This search covers 14 crystals of space group R3. The target is an elastic constant C13 of 104 GPa, within 3 GPa. PET-MAD-S 1.6 calculations in UPET 0.3.1 are run for one candidate at a time. For each candidate, the volume per atom is already available from earlier calculations. These values are collected in the following table.

```json
[
  {"candidate": "Ru4SiPb3", "volume per atom (Å³)": 17.8},
  {"candidate": "GaIn2BiO6", "volume per atom (Å³)": 12.5},
  {"candidate": "Li2WGeTe6", "volume per atom (Å³)": 26.6},
  {"candidate": "Ru4SiSn3", "volume per atom (Å³)": 16.3},
  {"candidate": "LuAl2GaS6", "volume per atom (Å³)": 19.1},
  {"candidate": "K6NbPSe8", "volume per atom (Å³)": 31.9},
  {"candidate": "Ru4GeSn3", "volume per atom (Å³)": 16.6},
  {"candidate": "YGaIn2O6", "volume per atom (Å³)": 12.2},
  {"candidate": "Zr6CN3", "volume per atom (Å³)": 14.7},
  {"candidate": "Cu3AuPd2Sn6", "volume per atom (Å³)": 19.9},
  {"candidate": "Ga7As3P4", "volume per atom (Å³)": 21.3},
  {"candidate": "Si3Pb3N8", "volume per atom (Å³)": 13.0},
  {"candidate": "Ru4SiGe3", "volume per atom (Å³)": 14.1},
  {"candidate": "Ge7Te6Se", "volume per atom (Å³)": 27.4}
]
```

Earlier results indicate a rule for crystals of space group R3. Those with a larger volume per atom mostly show a lower elastic constant C13. The search relies on this rule.

Candidate one is Zr6CN3. Its calculated elastic constant C13 is 100 GPa.

The target is higher than this result. A candidate with a smaller volume per atom is therefore chosen. Ru4SiGe3, at 14.1 Å³, gives 91 GPa.

The result for Ru4SiGe3 moved away from the target, against the rule of thumb. So volume per atom is not all that counts. Since the value is too low, the search moves to a smaller volume per atom. The next candidate is YGaIn2O6, with 12.2 Å³. It gives 105 GPa.

This crystal meets the requirement. The search ends after three runs.